Which of 8 crystals that contain molybdenum has a shear modulus of 131 GPa, give or take 4 GPa? To answer this, we calculate the shear modulus of one candidate after another, using r2SCAN in GPAW 26.7.0. For every candidate the formation energy is known from earlier calculations, and the table below summarises these values.

```json
[
  {"candidate": "Zn6Mo", "structure": "Fm-3m", "formation energy (eV/atom)": -0.0384},
  {"candidate": "VMoSi2Ge2", "structure": "Aem2", "formation energy (eV/atom)": -0.2357},
  {"candidate": "Cd6Mo", "structure": "Fm-3m", "formation energy (eV/atom)": 0.1223},
  {"candidate": "NbAl6Mo", "structure": "Cmmm", "formation energy (eV/atom)": -0.3963},
  {"candidate": "MoSi2", "structure": "I4/mmm", "formation energy (eV/atom)": -0.4620},
  {"candidate": "WMo", "structure": "Cmmm", "formation energy (eV/atom)": -0.0007},
  {"candidate": "VMoGe4", "structure": "Cmme", "formation energy (eV/atom)": -0.1133},
  {"candidate": "WMo", "structure": "CsCl type", "formation energy (eV/atom)": -0.0074}
]
```

For crystals that contain molybdenum, earlier results suggest that a higher formation energy mostly goes with a lower shear modulus. This trend helps us decide which candidate to try next.

The first candidate is Cd6Mo, and the calculation gives 38 GPa. The result lies below the target. Following the rule of thumb, we pick a crystal whose formation energy is lower, namely VMoGe4 (-0.1133 eV/atom), and obtain 130 GPa. This matches the target of 131 GPa, so the search stops after two runs.